For 15 crystals of space group P-4m2, the density is calculated successively with LDA in CP2K until one is found with a value of 3.19 g/cm³, within 0.10 g/cm³. For all candidates, the mean atomic mass is available beforehand and appears in the table that follows.

```
candidate    mean atomic mass (u)
SiGe2Sn                        73
ZnCuO2                         40
ZrTi3O8                        30
HgSnS2                         96
B2PN                           17
GaAlN2                         31
Ga3AlAs4                       67
SiGeS4                         38
MgCdSe2                        74
HgPbSe2                       141
GeSn2C                         81
Ga6AsP5                        54
Mg4Te3Se                       70
Zr3Ti3In2C2                    67
AlInSb2N4                      55
```

Prior results for crystals of space group P-4m2 suggest that the density is mostly higher where the mean atomic mass is higher, and the search makes use of this relation.

The first calculation concerns GaAlN2 and yields a density of 4.85 g/cm³. Since the value exceeds the target, the search turns to a crystal with a lower mean atomic mass, namely B2PN (17 u). The result is 3.28 g/cm³. The result matches the target of 3.19 g/cm³, so this crystal is the one sought, found after two runs.